Which of 11 crystals that contain gallium has a maximum atomic spin moment of 4.50 μB, within 0.10 μB? We calculate the maximum atomic spin moment with PBE+U in VASP, one candidate at a time. From earlier calculations, we already know the volume per atom of each candidate. The table below lists these values.

| candidate | volume per atom (Å³) |
|---|---|
| GdGa2NiHg2 (Cmcm) | 20.31 |
| Eu6Ga16Os7 (Fm-3m) | 18.56 |
| Eu4Ga12Ni (Im-3m) | 20.46 |
| Li4Eu4GaSn3 (P6_3mc) | 27.20 |
| Gd3Ga5Ni2Ge4 (Immm) | 18.57 |
| EuGa6Fe2Pt4 (Immm) | 16.43 |
| Gd2Al7Ga3 (P6_322) | 19.01 |
| Eu6Ga4Pt13 (Im-3m) | 20.14 |
| Mn6GaO8 (R-3m) | 14.65 |
| ZnGaFeO4 (Imma) | 10.98 |
| EuGa8Cu4 (Fmmm) | 16.38 |

Earlier results for crystals that contain gallium show that those with a larger volume per atom mostly have a larger maximum atomic spin moment as well. We use this to guide the choice among the candidates. Starting with Gd3Ga5Ni2Ge4, we find a maximum atomic spin moment of 6.92 μB. That is too high, so next we take a crystal with a smaller volume per atom: ZnGaFeO4, whose volume per atom is 10.98 Å³. It gives 4.30 μB. We are too low, which points to a crystal with a larger volume per atom. With 14.65 Å³, Mn6GaO8 fits, and it gives 4.54 μB. So this crystal is the one we were searching for, and we can stop here.